This search looks for the biaxial strain in the (10-10) plane that gives Ag5Ge2 (R-3m) a strain normal to the plane of -1.27 % ± 0.10 %. The runs are made with PBEsol in VASP. Runs are possible only at -1, -0.5, +0.5 and +1 %.

The first run is at -0.5 % and gives 0.76 %. So far the value is too high. It is known that a crystal that is stretched in a plane usually gets thinner across it. This points to +0.5 % as the next setting. The result is -0.70 %. Joined by a straight line, the last two runs reach the target at about +0.89 %. So the next run is at +1 %, the nearest setting available. It gives -1.33 %. At +1 %, the value of -1.33 % meets the target of -1.27 %.